A crystal with a minimum direct gap of 1.347 eV, within 0.020 eV, was sought among 9 crystals that contain molybdenum. The minimum direct gap was calculated for one candidate after another with HSE06@PBE in GPAW 26.7.0. Structural relaxation had been carried out beforehand with PBE+D3(BJ). The mean atomic mass is already known for every candidate and is listed below:

| candidate | structure | mean atomic mass (u) |
|---|---|---|
| Mo2Se3S | P2_1/m | 77 |
| Mo2SeS3 | C2/m | 61 |
| WMo2Se3S3 | Cm | 79 |
| Mo3Se2S4 | P1 | 64 |
| Mo2SeS3 | P2/m | 61 |
| WMoTe4 | C2/m | 132 |
| Mo2TeSe3 | Pmm2 | 93 |
| Mo4Se5S3 | Cm | 73 |
| Mo2Te2SeS | P3m1 | 93 |

The candidates were chosen with the help of earlier results for crystals that contain molybdenum, in which a higher mean atomic mass mostly goes together with a smaller minimum direct gap.

1. The first candidate taken was Mo4Se5S3, and its minimum direct gap came out as 1.628 eV.
2. Too high a result was obtained, and the next candidate, Mo2TeSe3, was picked for its higher mean atomic mass of 93 u. Its result is 1.353 eV.

This agrees with the target of 1.347 eV within the tolerance, and the search was concluded with this crystal. In total, two runs were made.